This page records a search for the pressure at which the change in volume per atom of TiTaSi3Ge (C2) comes to -3.62 %, with a tolerance of 0.10 %. All runs use PET-OMat-S in UPET. The set of possible runs is fixed: 1.5, 3, 4.5 and 6 GPa.

The first run, at 3 GPa, gives -1.88 %. Too high, then, and with one run there is no telling which direction helps. A run at 4.5 GPa follows and yields -2.76 %. Drawing a straight line through the last two results puts the target at roughly 6.0 GPa. We therefore run at 6 GPa, the closest setting available, and get -3.60 %. The result lies within the tolerance, which ends the search after three runs.

The runs mentioned on this page are tabulated below in the sequence they were done.

```
pressure (GPa)  change in volume (%)
3                              -1.88
4.5                            -2.76
6                              -3.60
```